### Finding the strain along [001] under uniaxial stress that gives RbKS3 (Cmc2_1) a chosen electronic permittivity

The question here is at which strain along [001] under uniaxial stress the electronic permittivity of RbKS3 (Cmc2_1) reaches 4.24, within 0.01. I answered it with PBEsol calculations in VASP. The set of possible settings is -3, -1.5, 0, +1.5 and +3 %, and no others can be run.

A first run is made at 0 %. It gives 4.21. This is too low. One result is not enough to tell which way to change the setting. I therefore tried +1.5 %, which gives 4.17.

Following a straight line through the last two points, the target lies near -1.1 %. The next run is therefore at -1.5 %. It gives 4.26. The settings -1.5 % and 0 % are neighbours. The target of 4.24 lies between their results. Neither result is within the tolerance. The closest one is -1.5 %, with 4.26. A straight line between the two results reaches the target at about -0.9 %.